Finding the biaxial strain in the (110) plane that gives Si4GeC3 (P-43m) a target density

The question is which biaxial strain in the (110) plane brings the density of Si4GeC3 (P-43m) to 3.65 g/cm³ within 0.01 g/cm³. I calculate this with PBE in GPAW. I can give results for -3, -2, -1 and 0 % only, since these are the settings at which runs are possible.

My first run is at 0 % and yields 3.54 g/cm³.

The last result was too low. Since stretching a crystal usually lowers its density, the target lies toward -2 %, and that run gave 3.65 g/cm³.

This result is within the tolerance, which ends the search after two runs.